# Which biaxial strain in the (100) plane gives Al2GaN3 (I4/mmm) the wanted mean nearest-neighbour distance

The question was at which biaxial strain in the (100) plane the mean nearest-neighbour distance of Al2GaN3 (I4/mmm) reached 2.0242 Å, within 0.0010 Å. We answered it with CHGNet 0.3.0 calculations in the chgnet package. Runs were possible only at -2.25, -1.5, -0.75 and 0 %.

The first run was at -0.75 %. It gave 2.0157 Å.

So far the result was too low. It is known that stretching a crystal usually moves its atoms apart. That pointed to 0 % as the next setting. The run gave 2.0238 Å. This lay within the tolerance of the target, so we stopped.